Searching among crystals of the NiAs type for a chosen shear modulus

Among 12 crystals of the NiAs type, I looked for one with a shear modulus of 38 GPa within 5 GPa, calculating the shear modulus with r2SCAN in the unnamed plane-wave code for one candidate at a time.

The formation energy of every candidate is known from earlier calculations and is given in the following table.

| candidate | formation energy (eV/atom) |
|---|---|
| ZrC | −0.87 |
| PaN | −1.28 |
| SiSn | 0.49 |
| AuPb | −0.12 |
| MgTe | −1.00 |
| InSn | 0.11 |
| SiPb | 0.61 |
| ZrSe | −1.46 |
| ZrTe | −0.96 |
| AuSn | −0.13 |
| CrP | −0.41 |
| NiGe | −0.24 |

For crystals of the NiAs type, previous results indicate that the shear modulus is mostly lower when the formation energy is higher. This guided my selection. My first calculation was for AuPb, giving 16 GPa. Since the result is below the target, the next candidate was CrP, with a lower formation energy of −0.41 eV/atom. This gave 154 GPa. A linear estimate from the last two results places the target near a formation energy of −0.17 eV/atom. The nearest remaining candidate is AuSn, with −0.13 eV/atom, which gave 23 GPa. A straight line through the last two results puts the target at a formation energy of about −0.16 eV/atom. Of the remaining candidates, NiGe comes closest, at −0.24 eV/atom, and it gave 56 GPa. After four runs, the search ends without a match. The results so far, together with the rule that guided the search, place the wanted crystal at a formation energy between −0.24 eV/atom and −0.13 eV/atom, yet none of the untried candidates falls in that interval. The closest value I obtained was 23 GPa, for AuSn.